At which biaxial strain in the (001) plane does the mean nearest-neighbour distance of SiGe (zinc blende) reach 2.4462 Å, within 0.0010 Å? Calculations with PBE in CP2K 2026.2 answer this. Calculations can be done for -0.75, 0, +0.75 and +1.5 % and for no other setting.

The first run, at 0 %, gives 2.4305 Å. The current value is too low. The next setting follows from physics, because stretching a crystal usually moves its atoms apart. We choose +1.5 %. It yields 2.4465 Å. The result lies within the tolerance. No further runs are needed.